A value of the strain along [010] under uniaxial stress is sought for which BaSnS2 (P2_1/c) has a volume per atom of 29.219 Å³, within 0.030 Å³. The volume per atom is calculated with r2SCAN+rVV10 using the unnamed code. The available settings are restricted to -1, 0, +1 and +2 %.

At +1 %, a value of 29.007 Å³ is obtained. So far the value is too low. It is known that stretching a crystal usually gives it more volume, and the search is therefore moved to +2 %, where 29.215 Å³ results. Agreement with the target within the tolerance is reached, and the search is closed, two runs having been made.